**Finding the pressure that gives LaGa2Ni (Cmmm) a chosen change in volume per atom**

Calculations in VASP with PBEsol are used here. They should find the pressure at which LaGa2Ni (Cmmm) reaches a change in volume per atom of -3.105 %, within 0.300 %. Each run must use one of the listed settings. These are 3, 6, 9 and 12 GPa.

At 12 GPa, the first run gives -9.834 %. At the end of the range, the first run gave a value that is too low. That leaves settings on one side only. Next is 9 GPa, which gives -7.819 %. By a straight line through the last two points, the target lies at about 2.0 GPa. The run at 3 GPa, the nearest setting, gives -2.982 %. Close enough. The target of -3.105 % is reached, and the search ends after three runs.